The aim was to find, among 9 films that contain silicon, a crystal with an ionisation energy of 5.1 eV within 0.1 eV. Calculations used PBEsol in GPAW, one candidate after another.

The candidates and their mean nearest-neighbour distance, taken from earlier calculations, are given below.

| candidate | crystal structure | film | mean nearest-neighbour distance (Å) |
|---|---|---|---|
| ZnSiCS(11-20) | R3m | 8.2 Å | 1.97 |
| Si2GeC(100) | Pmn2_1 | 6.8 Å | 1.98 |
| CaSiGe(11-20) | R3m | 9.7 Å | 2.60 |
| Si3GeC2(100) | Imm2 | 6.4 Å | 1.93 |
| Si5Ge3C2(100) | Imm2 | 3.5 Å | 2.02 |
| Si2Ge3C(100) | Imm2 | 3.6 Å | 2.11 |
| SiO2(001) | P4_12_12 | 5.3 Å | 1.58 |
| LaNbSi2O8(100) | I-4m2 | 10.3 Å | 1.74 |
| Y2Si2O7(110) | C2/m | 16.1 Å | 1.75 |

Among films that contain silicon, a larger mean nearest-neighbour distance mostly goes with a lower ionisation energy, according to earlier results. This trend guided the search. The first calculation, for Y2Si2O7(110), gives 6.4 eV. The value is too high. The next candidate, Si5Ge3C2(100), has a larger mean nearest-neighbour distance of 2.02 Å and gives 5.1 eV. This is the crystal that was sought.